For HfSiO4 (F-43m), we vary the biaxial strain in the (001) plane until the mean nearest-neighbour distance matches 1.6819 Å to within 0.0004 Å, calculated with SevenNet-l3i5 in SevenNet 0.13.0. Only the settings -1, 0, +1 and +2 % are admissible for the calculations.

The search begins at 0 %, with a result of 1.6845 Å.

−1 % is chosen next because the value is too high and stretching a crystal usually moves its atoms apart. This run gives 1.6819 Å. This lies within the tolerance, and the search ends after two runs.